Tuning the volume per atom of Sr3MgNb2O9 (P-3m1) by strain along [11-20] under uniaxial stress

Target: volume per atom of Sr3MgNb2O9 (P-3m1) equal to 13.192 Å³, tolerance 0.005 Å³. Variable: strain along [11-20] under uniaxial stress. Method: PBE. Program: VASP 6.6.1. Runs are available only at the following settings: -0.5, 0, +0.5 and +1 %.

The first run is made at 0 % and gives 13.157 Å³. The current result is too low. It is known that stretching a crystal usually gives it more volume. Accordingly, +0.5 % is chosen next. Result: 13.190 Å³. The result agrees with the target of 13.192 Å³ within the tolerance. The search is complete after two runs.